Mean nearest-neighbour distance of GaIn3Se3S (P3m1) as a function of biaxial strain in the (0001) plane

The aim is to find the biaxial strain in the (0001) plane at which the mean nearest-neighbour distance of GaIn3Se3S (P3m1) reaches 2.5783 Å, within 0.0020 Å. This is determined with r2SCAN+D3(BJ) calculations in VASP 6.6.1. Runs are available at -2, -1, 0, +1 and +2 % and at no intermediate or further settings.

At 0 %, the first calculation gives 2.5688 Å.
So far the result is too low. From physics, stretching a crystal usually moves its atoms apart. Accordingly, +2 % was run next, and it gave 2.5868 Å.
A linear estimate based on the last two runs gives +1.1 %. This is rounded to the nearest available setting, +1 %, which gives 2.5776 Å.
This is within the tolerance, so the search ends after three runs.